Among 13 crystals that contain oxygen, the question is which has a band gap of 5.845 eV, within 0.200 eV. To answer it, candidates are calculated in turn with HSE06 in VASP 6.6.1. The crystal structures were relaxed beforehand with PBE, a different method from the one used for the values here. Each candidate's mean atomic mass is known from the start and appears in the following table.

```
candidate,structure,mean atomic mass (u)
Sr2ScNbO6,P4/mmm,40.91
SiO2,P6_322,20.03
MgZnSn2O6,R3,42.31
TaPO4,Cmmm,45.99
K3Cr2AgO8,P-3m1,32.65
TiSnO4,Cmmm,38.43
BaZr2TiPb2O9,P3m1,61.74
CaNiSi2O6,C2/c,25.09
ZnGeO3,C2/c,37.20
Mg3ZnO4,P3m1,25.29
TiO2,Pbcn,26.62
MgTiO3,R-3,24.03
Si2GeSnO8,C2,31.29
```

Earlier data on crystals that contain oxygen show a tendency that helps here. Those with a higher mean atomic mass mostly have a smaller band gap, and the next candidate is chosen accordingly. We begin with BaZr2TiPb2O9. Its band gap comes out as 3.998 eV. The value is too low. A lower mean atomic mass should help, so TaPO4 (45.99 u) is next. Its result is 0.236 eV. This is a step in the wrong direction. For TaPO4 the mean atomic mass did not predict the result well, which shows that other factors matter too. The search goes on. Since the result lies below the target, we turn to a crystal with a lower mean atomic mass. This is SiO2, at 20.03 u, and it gives 7.227 eV. The last two points, on a straight line, reach the target at a mean atomic mass near 25.16 u. The nearest candidate still untried is CaNiSi2O6 (25.09 u), which gives 5.710 eV. The search ends with this crystal, after four runs.